# The biaxial strain in the (10-10) plane at which CdZnS2 (P3m1) reaches a target mean nearest-neighbour distance

At which biaxial strain in the (10-10) plane does the mean nearest-neighbour distance of CdZnS2 (P3m1) come to 2.4011 Å, within 0.0020 Å? We determine this with r2SCAN in VASP 6.6.1. Calculations are possible at -2.4, -1.2, 0, +1.2 and +2.4 % and at no intermediate or further settings.

Our first run uses -1.2 % and returns 2.3904 Å.

So far the result is too low, and stretching a crystal usually moves its atoms apart. The search therefore continues with 0 % and obtains 2.4024 Å.

This is close enough to the target of 2.4011 Å, which ends the search after two runs.